In search of the right biaxial strain in the (001) plane: the minimum direct gap of Li2O (antifluorite)

Calculations with G0W0@PBE, performed in ABINIT, are used to locate the biaxial strain in the (001) plane at which Li2O (antifluorite) has a minimum direct gap of 7.0 eV, within 0.1 eV. The geometries were not optimised in these calculations but taken from an earlier relaxation with PBE. Calculations are available only at the following settings: 0, +1.2, +2.4 and +3.6 %.

A first calculation at 0 % yields 7.6 eV. With the extreme setting of the first run giving too high a result, every remaining candidate lay on a single side of it. Of these, +2.4 % was tried next, and the calculation returned 7.2 eV. The two latest results, joined by a straight line, suggest about +3.6 %. At +3.6 %, the closest available value, the calculation gives 7.0 eV. The result falls within the tolerance, which concludes the search.

For reference, all of the runs discussed so far are collected in the following table, in the sequence in which they were made.

```
strain (%),minimum direct gap (eV)
0,7.6
2.4,7.2
3.6,7.0
```